### Solving for biaxial strain in the (001) plane: the volume per atom of GaIn3P4 (Cm)

At which biaxial strain in the (001) plane does the volume per atom of GaIn3P4 (Cm) reach 25.416 Å³, within 0.050 Å³? PBE calculations in VASP answer this. Only -1.5, -0.75, 0, +0.75 and +1.5 % are available as settings for the runs.

At 0 %, the first calculation yields 24.991 Å³. We know that stretching a crystal usually gives it more volume. With the current value too low, this points to +0.75 %, which yields 25.218 Å³. The last two runs, joined by a straight line, reach the target near +1.40 %. The run at +1.5 %, the nearest setting, returns 25.444 Å³. That is close enough to the target 25.416 Å³, and the search ends. It takes three runs in total.

Here are all the runs from the steps above, listed in the order in which they run.

| strain (%) | volume per atom (Å³) |
|---|---|
| 0 | 24.991 |
| 0.75 | 25.218 |
| 1.5 | 25.444 |